The question here is at which pressure the density of ZrHf2MoN4 (P4mm) reaches 11.09 g/cm³, within 0.01 g/cm³. I answer it with calculations using PBE in Quantum ESPRESSO. For reference, the settings that can be run are 0, 2, 4 and 6 GPa. Values in between cannot be computed directly.

The first run, at 0 GPa, gives 10.85 g/cm³. The value so far is too low. Since pressure raises the density, the next run moves to 2 GPa, which gives 10.93 g/cm³. From the last two runs, a linear estimate gives 6.0 GPa. The closest setting available is 6 GPa, and it gives 11.09 g/cm³. With this result inside the tolerance, the search is complete after three runs.